Out of 10 gallium-doped crystals, I wanted one whose substitution energy came to 2.40 eV within 0.20 eV. I ran r2SCAN calculations in VASP 6.6.1, one candidate after another.

The table below lists the change in volume per atom of each candidate, taken from earlier calculations.

```
candidate  crystal structure                      defect  change in volume (%)
Al3CoCuIr               P4mm  Ga-doped, cell of 24 atoms                   0.2
In2Pt8As              P4/mmm  Ga-doped, cell of 44 atoms                  -0.7
Ag3Au             Cu3Au type  Ga-doped, cell of 32 atoms                  -0.1
CdPt3             Cu3Au type  Ga-doped, cell of 32 atoms                  -0.8
Co2NiS4               spinel  Ga-doped, cell of 28 atoms                   2.7
ScZnInO4                 R3m  Ga-doped, cell of 28 atoms                   0.8
TiSiO4                 F-43m  Ga-doped, cell of 24 atoms                   4.5
WMoSi4                    P2  Ga-doped, cell of 36 atoms                   0.5
CoSi2               fluorite  Ga-doped, cell of 24 atoms                   3.2
BN               zinc blende  Ga-doped, cell of 54 atoms                   3.2
```

In earlier results for gallium-doped crystals, the substitution energy was mostly higher when the change in volume per atom was larger, which I used to pick the next candidate.

My first pick was Ga-doped Al3CoCuIr, with a result of 0.87 eV. The result was below the target, so the next candidate needed a larger change in volume per atom. I chose Ga-doped WMoSi4 (0.5 %), which gave 0.05 eV. The step to Ga-doped WMoSi4 led away from the target, against expectation, so the change in volume per atom did not tell the whole story. The search continued. Since the value was too low, I went for Ga-doped Co2NiS4, with a larger change in volume per atom of 2.7 %. It came out at -0.39 eV. The step to Ga-doped Co2NiS4 led away from the target, against expectation, so the change in volume per atom did not tell the whole story. The search continued. Since the value was too low, I went for Ga-doped TiSiO4, with a larger change in volume per atom of 4.5 %. It came out at 5.98 eV. Since the value was too high, I went for Ga-doped CoSi2, with a smaller change in volume per atom of 3.2 %. It came out at 2.34 eV. With this crystal inside the tolerance, the search was complete after five runs.